We look for the strain along [001] under uniaxial stress at which MnFe2Ni3 (Pmma) has a net spin moment per atom of 1.585 μB. A deviation of up to 0.003 μB is accepted. The calculations use PBE in VASP. Runs can be carried out at -1.5, -0.75, 0, +0.75 and +1.5 % and at no other settings.

At 0 %, the first run gives 1.593 μB. This value is too high. One run does not show which way to go. A second run is therefore made at −1.5 %. It gives 1.732 μB. The last step went in the wrong direction. A run on the other side, at +0.75 %, gives 1.583 μB. The result lies within the tolerance. The search took three runs in total. Exactly 1.585 μB would lie at about +0.600 %. This follows from interpolating between the runs.